The target is a change in volume per atom of −1.64 % for LuNbO4 (P-4m2), within 0.10 %, and the setting to find is the pressure. The runs used LDA in VASP. Runs are possible only at 1.5, 3, 4.5 and 6 GPa.

I started at 3 GPa, which gives −1.39 %. The value lies above the target. To learn which way to go, a second run was made at 6 GPa, giving −2.67 %. With the target between the results at 3 GPa and 6 GPa, the next setting is 4.5 GPa, giving −2.04 %. Between the neighbouring settings 3 GPa and 4.5 GPa, the result crosses −1.64 %, but neither one is within the tolerance. So no available setting meets the target. The closest result is −1.39 %, from 3 GPa. Linear interpolation puts −1.64 % at about 3.6 GPa.